Band gap as a selection criterion within crystals of space group R32

Among 16 crystals of space group R32, which has a band gap of 1.1 eV, within 0.2 eV? To find out, we calculated the band gap of one candidate at a time with PBE in Quantum ESPRESSO. The geometries entering these calculations come from a prior relaxation with PBEsol. The mean atomic mass of every candidate is known in advance and is listed below.

```
candidate  mean atomic mass (u)
KLiBi2O6                     56
MgGeO3                       29
Y2SnPbO6                     60
ZnSiO3                       28
LaYAl2S6                     47
Sc2ZrPbO6                    48
Sc3BiO6                      44
CoSnO3                       45
BaZrGa2O6                    46
SrHfGa2O6                    50
LuYAl2O6                     41
ZrPbBi2O6                    81
KLiNb2Se6                    71
ZrGa2PbO6                    53
KLiNb2O6                     33
MgSiO3                       20
```

For crystals of space group R32, earlier results indicate that the band gap is mostly smaller where the mean atomic mass is higher. The choice of candidates follows this trend.

For the first candidate, ZnSiO3, the calculation yields a band gap of 3.3 eV. This is too high, so the next candidate should have a higher mean atomic mass. We chose SrHfGa2O6, with a mean atomic mass of 50 u, which gives 3.4 eV. Here the rule of thumb does not hold: SrHfGa2O6 moves the result away from the target. Other factors besides the mean atomic mass evidently matter, and the search continues. Since the result is too high, we moved to a higher mean atomic mass and calculated KLiNb2Se6 (71 u), obtaining 0.0 eV. The linear estimate based on the last two results is a mean atomic mass of about 64 u. We therefore calculated Y2SnPbO6, whose mean atomic mass of 60 u is the closest among those left, and obtained 1.2 eV. With this result, the crystal is identified after four runs.